Among 8 crystals of two elements, we look for a crystal whose minimum direct gap equals 4.016 eV within 0.100 eV. Each candidate is calculated in turn with PBE+D2 in ABINIT. We collect the volume per atom of the candidates, taken from earlier calculations, in the following table.

```json
[
  {"candidate": "GaP", "structure": "wurtzite", "volume per atom (Å³)": 19.862},
  {"candidate": "Rb2Se", "structure": "antifluorite", "volume per atom (Å³)": 42.373},
  {"candidate": "BeS", "structure": "wurtzite", "volume per atom (Å³)": 14.265},
  {"candidate": "ZrCl4", "structure": "P2/c", "volume per atom (Å³)": 28.232},
  {"candidate": "MoTe2", "structure": "R3m", "volume per atom (Å³)": 25.417},
  {"candidate": "BeTe", "structure": "wurtzite", "volume per atom (Å³)": 22.197},
  {"candidate": "BeSe", "structure": "wurtzite", "volume per atom (Å³)": 17.065},
  {"candidate": "InSe", "structure": "P6_3/mmc", "volume per atom (Å³)": 28.453}
]
```

Among crystals of two elements, a larger volume per atom mostly goes with a smaller minimum direct gap in earlier results. We use this trend to choose the next candidate.

For Rb2Se, the first candidate, we obtain a minimum direct gap of 2.216 eV. Since the result is too low, the next candidate has a smaller volume per atom. For InSe (28.453 Å³), we obtain 0.722 eV. With InSe, the result moves the wrong way, against the rule of thumb. This means volume per atom does not account for everything, and we go on with the search. To bring the value up, we select BeS, whose volume per atom of 14.265 Å³ is smaller, and obtain 5.128 eV. The straight line through the last two results meets the target at a volume per atom of about 17.846 Å³, so BeSe, with 17.065 Å³, comes next. It gives 4.009 eV. With this result, the search finds the crystal that matches the target of 4.016 eV.